Which of these 16 crystals that contain molybdenum has a minimum direct gap of 3.35 eV, within 0.03 eV? I answered this with r2SCAN+rVV10 calculations in VASP, one candidate after another. The crystal structures were relaxed beforehand with PBE+D3(BJ), not with the method used here.

For each candidate the table gives the known mean atomic mass.

```
candidate    structure  mean atomic mass (u)
WMoS4             C2/m                    68
MoSe2              R3m                    85
MoTeS               Cm                    85
WMoSe4           P-3m1                    99
TaMo2SbO11         R3m                    45
Mo2SeS3           Pmm2                    61
WMo3Se2S6         P3m1                    68
W3MoSe7S          P3m1                   103
Mo2Se3S           C2/m                    77
Mo2TeSeS2           Pm                    77
W2Mo2Te3Se5       P3m1                   111
WMo3S8              Cm                    61
Mo2Te3Se          P3m1                   109
WMoSe4            C2/m                    99
MoTeSe             R3m                   101
Mo2SeS3          P-3m1                    61
```

I rely on a trend seen in earlier results for crystals that contain molybdenum: those with a higher mean atomic mass mostly have a smaller minimum direct gap.

For WMo3Se2S6, the first candidate, I get 0.95 eV.

The result is too low. Next is TaMo2SbO11, whose mean atomic mass is lower at 45 u, and it gives 3.36 eV.

This is the crystal I was looking for.